Among 15 crystals of space group C2/m that contain oxygen, we look for a band gap of 2.032 eV, within 0.200 eV, by computing one candidate at a time with rSCAN in VASP. Before computing these values, we optimize the structures with PBE.

For every candidate, the mean atomic mass is already known and appears in the table below.

```
candidate   mean atomic mass (u)
MgSiO3                     20.08
Mg5CdO6                    27.49
Ga2In2SiO8                 40.40
Al2Ga2SiO8                 26.88
CdSnO3                     55.82
Ta2Cu2O7                   54.63
CuSnO3                     46.05
Li2Mn3SbO8                 30.60
MgCdSe2O8                  35.22
V2NiSnO8                   33.94
V2Cu2O7                    31.00
In2Ge2O7                   44.26
Mg5ZnO6                    23.57
In2Si2O7                   36.16
Li2NbMn3O8                 28.54
```

The choice of candidates follows a trend seen in earlier results for crystals of space group C2/m that contain oxygen. In these, a higher mean atomic mass usually comes with a smaller band gap. We start with Mg5ZnO6 and obtain a band gap of 4.225 eV. A higher mean atomic mass should lower the result, so we calculate Ga2In2SiO8, with 40.40 u, and find 2.124 eV. The crystal thus meets the target of 2.032 eV, and no further candidate is needed.